The pressure needed for a given mean nearest-neighbour distance of Sc2AlInO6 (R3)

The question here is at which pressure the mean nearest-neighbour distance of Sc2AlInO6 (R3) reaches 1.969 Å, within 0.001 Å. Calculations with WC in SIESTA answer it. Since the calculations can only be done at 0, 2, 4 and 6 GPa, the question really comes down to which of these settings gets closest.

A first run at 0 GPa gives 1.986 Å. The current result is too high, and pressure usually brings the atoms closer together. Putting those two together, the next setting to try was 2 GPa. It gave 1.979 Å. A linear estimate from the last two runs suggests 4.9 GPa. I ran the nearest available setting, 4 GPa, and got 1.972 Å. That step went the right way but not far enough, so the next run is at 6 GPa, further on. It gives 1.965 Å. Between 4 GPa and 6 GPa there is no setting left to try, and neither result is within the tolerance of the target. The target, 1.969 Å, lies between them. The nearest result is that of 4 GPa, 1.972 Å, and a linear interpolation puts the crossing at about 4.9 GPa.